Among 10 crystals that contain phosphorus, you look for a transverse speed of sound of 2.780 km/s, with a tolerance of 0.040 km/s. The calculations run one by one in GPAW 26.7.0 with PBEsol. Previous calculations supply the mean nearest-neighbour distance of all candidates, listed below.

| candidate | structure | mean nearest-neighbour distance (Å) |
|---|---|---|
| YZnAgP2 | P3m1 | 2.5418 |
| AlIn2AsP2 | P3m1 | 2.4726 |
| Sr2PCl | R-3m | 3.0197 |
| Al4SbAsP2 | Pmm2 | 2.4350 |
| CsMg4P3 | P4/mmm | 2.7101 |
| In3CuP2Te2 | P-4m2 | 2.5511 |
| Al4As3P | P3m1 | 2.4252 |
| AlP | zinc blende | 2.3712 |
| SrCaCd4P4 | C2/m | 2.6792 |
| Li4Zn4As3P | P-43m | 2.5045 |

Past results for crystals that contain phosphorus guide the search. In these crystals a larger mean nearest-neighbour distance mostly means a lower transverse speed of sound.

The search begins with YZnAgP2. The calculation yields a transverse speed of sound of 2.682 km/s. Since the value falls short of the target, AlIn2AsP2 comes next, with a smaller mean nearest-neighbour distance of 2.4726 Å. It gives 2.765 km/s. The value is close enough to 2.780 km/s, so this crystal is the answer.